### Candidates among crystals of space group Cm for a wanted effective hole mass

I looked for an effective hole mass of 2.65 mₑ, within 0.02 mₑ, among 12 crystals of space group Cm. Each candidate was calculated in turn, using PBEsol in GPAW.

These are the minimum direct gaps from earlier calculations, one per candidate.

```
candidate    minimum direct gap (eV)
CdZnS2                          1.38
Mg2ZnCdS4                       2.04
ZnBeTeS                         1.79
Cd4TeS3                         0.36
ZnCd3Se4                        0.59
Ge5Te3S2                        0.41
Rb2Ge2I3Br3                     0.44
Zn3HgS4                         1.16
Ga5AsP4                         1.55
Al3In2P4N                       0.71
Y3AlO6                          3.94
Al5As3P2                        1.71
```

I chose by minimum direct gap. In earlier results for crystals of space group Cm, crystals with a larger minimum direct gap mostly have a larger effective hole mass.

The first candidate was Ga5AsP4. Its effective hole mass came out at 0.19 mₑ.

The result was below the target. So I went to a larger minimum direct gap and chose Mg2ZnCdS4 (2.04 eV). That gave 0.46 mₑ.

That is too low, so I picked a crystal with a larger minimum direct gap: Y3AlO6, at 3.94 eV. It gave 2.66 mₑ.

That matches 2.65 mₑ within the tolerance. This is the one. It took three runs.